At which biaxial strain in the (0001) plane does the in-plane stress of Ni6Si2B (P-62m) reach 0.887 GPa, within 0.200 GPa? This question is answered by calculations with PBE in VASP. Each run must use one of the following settings: -1, -0.5, +0.5 and +1 %.

The run at -1 % serves as a starting point and gives -1.572 GPa. It is known that more stretching needs more tensile stress. With the present value too low, the search therefore continues with +0.5 %, and the result is 0.815 GPa. Since this is within the tolerance, the search is complete.